The question is which of 10 crystals of space group Pmm2 that contain iridium has a density of states near the Fermi level of 1.30 states/eV per atom, within 0.03 states/eV per atom. The density of states near the Fermi level is calculated one candidate at a time with LDA in FLEUR. The geometries used here come from an earlier relaxation with PBEsol.

Below, the candidates are listed with their known mean atomic mass.

```
candidate  mean atomic mass (u)
AgIrW2                      167
AgIrWMo                     145
Co3Ir                        92
Ni3Ir                        92
CuIrWMo                     134
IrMo3                       120
CuIrW2                      156
IrRu3                       124
PtIrWMo                     167
PtIrW2                      189
```

The choice of candidates follows a trend seen in earlier results for crystals of space group Pmm2 that contain iridium. In these, a higher mean atomic mass usually comes with a lower density of states near the Fermi level.

1. The first candidate is IrRu3. Its density of states near the Fermi level comes out as 0.79 states/eV per atom.
2. Too low, so we move to a lower mean atomic mass. The candidate is Co3Ir, at 92 u. The calculation yields 1.29 states/eV per atom.

This matches the target of 1.30 states/eV per atom within the tolerance. It is the crystal that was sought.